Selection of crystals of space group P-6m2 by refractive index

The objective is to find, among 9 crystals of space group P-6m2, a crystal whose refractive index is 2.079 within 0.030. Each candidate is calculated separately with PBEsol in Quantum ESPRESSO 7.5.

For each candidate, the minimum direct gap is already known from previous calculations and is listed below.

```
candidate,minimum direct gap (eV)
BaSrO2,2.829
Tl3IBr2,1.595
Na2Be3S4,2.329
Ba3SeS2,2.133
Al2CO,1.782
WN2,1.405
KCaCO3F,4.438
MgZnO2,1.959
Cs3BrCl2,4.484
```

Previous results for crystals of space group P-6m2 suggest that a larger minimum direct gap is mostly accompanied by a lower refractive index. The next candidate is chosen on this basis.

For WN2, the first candidate, the calculated refractive index is 3.696. With the result too high, a candidate with a larger minimum direct gap is selected, namely KCaCO3F at 4.438 eV. It yields 1.568. Since the result falls short of the target, the next candidate should have a smaller minimum direct gap. This is BaSrO2 (2.829 eV), which gives 2.091. This crystal matches the target of 2.079 within the tolerance. The search ends after three runs.